Determination of the pressure at which Ga4Sb3As (Cm) attains a prescribed mean nearest-neighbour distance

For Ga4Sb3As (Cm), the pressure is sought at which a mean nearest-neighbour distance of 2.5490 Å is obtained, with a tolerance of 0.0010 Å. All runs were carried out with PBEsol in GPAW. The set of settings for which runs are possible is limited to 0, 0.5, 1, 1.5 and 2 GPa.

Starting at 0 GPa, the calculation yields 2.5569 Å. Because pressure usually brings the atoms closer together, and the current value is too high, the search was moved to 0.5 GPa. There, 2.5497 Å was obtained. This is within the tolerance of the target, 2.5490 Å, and the search was ended after two runs.